Objective: identify which of 13 crystals of space group I-42m has a degree of spin polarisation near the Fermi level of 27.68 %, within 4.00 %. The degree of spin polarisation near the Fermi level is calculated with r2SCAN in VASP, one candidate at a time.

Candidate mean nearest-neighbour distances from earlier calculations are tabulated below.

```
candidate   mean nearest-neighbour distance (Å)
RbV2SbO6                                  2.058
SrCaRu2O6                                 2.059
CoCu2SnSe4                                2.428
CoCu2GeTe4                                2.565
KLaRu2O6                                  2.101
RbV2BiO6                                  2.070
CoCu2PbSe4                                2.428
CoCu2GeSe4                                2.394
CaRu2PbO6                                 2.090
Cu3BiO4                                   2.041
MnCu2SnSe4                                2.453
BaCaRu2O6                                 2.111
MnCu2SnTe4                                2.629
```

Guide for crystals of space group I-42m: a larger mean nearest-neighbour distance mostly means a lower degree of spin polarisation near the Fermi level, according to earlier results.

The first candidate is RbV2SbO6, with a degree of spin polarisation near the Fermi level of 100.00 %.

Since the value exceeds the target, MnCu2SnSe4 is chosen next for its larger mean nearest-neighbour distance of 2.453 Å. Result: 19.44 %.

The last value is too low. Moving to a smaller mean nearest-neighbour distance, the next candidate is CoCu2GeSe4, with 2.394 Å. It gives 28.26 %.

This crystal satisfies the requirement, so no further candidates are checked. Total: three runs.